### Finding the share of In replaced by Al that gives In4Sb3As (P-43m) a target lattice parameter a

The goal is a lattice parameter a of 6.40 Å, within 0.02 Å, for In4Sb3As (P-43m), and the setting we vary is the share of In replaced by Al. All runs use PBEsol in ABINIT. The calculations can only be carried out at 0, 25, 50, 75 and 100 %, so the answer has to come from among these settings.

The first run, at 50 %, gives 6.22 Å. Since the value is too low and one point alone gives no direction, we try 25 % next, which yields 6.31 Å. The change was in the right direction but not large enough, so the next run at 0 % goes further and gives 6.41 Å. With that, the result sits within the tolerance of the target, and the search closes after three runs. Between the runs, the value of 6.40 Å would be hit exactly at around 2.5 %.

For reference, all of these runs are collected here in the order in which they were made.

| share replaced (%) | a (Å) |
|---|---|
| 50 | 6.22 |
| 25 | 6.31 |
| 0 | 6.41 |